For CdS (wurtzite), find the share of Cd replaced by Hg at which the Grüneisen parameter comes to 0.33 within 0.01. Each run is a calculation with PBEsol in VASP 6.6.1. Runs can be done only at 0, 25, 50 and 75 %.

The first run, at 0 %, gives 0.36. Result of the first run: too high, at an extreme setting. That leaves the settings on one side only. Next: 25 %, which gives 0.32.

The search therefore ends here, after two runs, with a result close enough to 0.33. Exactly 0.33 would lie near 18.7 %, interpolated between the runs.